At which biaxial strain in the (0001) plane does the mean nearest-neighbour distance of GaMo2C (P6_3/mmc) reach 2.277 Å, within 0.001 Å? r2SCAN calculations in VASP are used to find out. Runs are available only at -2.4, -1.2, 0, +1.2 and +2.4 %.

A first calculation at 0 % yields 2.275 Å.

The current value is too low, and stretching a crystal usually moves its atoms apart. This points to +1.2 % as the next setting. It gives 2.277 Å.

This meets the target of 2.277 Å within the allowed deviation. No further runs are needed.